The biaxial strain in the (001) plane is to be found at which Al2SbAs (P-4m2) has a minimum direct gap of 0.705 eV, within 0.003 eV. Calculations are done with PBE in GPAW. The available settings are limited to -2, -1, 0, +1 and +2 %.

A first run at +1 % gives 0.698 eV. The result falls short of the target. To learn the direction, a second run is made at -1 %. It gives 0.713 eV. The last two runs, joined by a straight line, point to about +0.1 %. At 0 %, the nearest available, 0.706 eV is obtained. With this, the target of 0.705 eV is matched within the tolerance. The search ends here.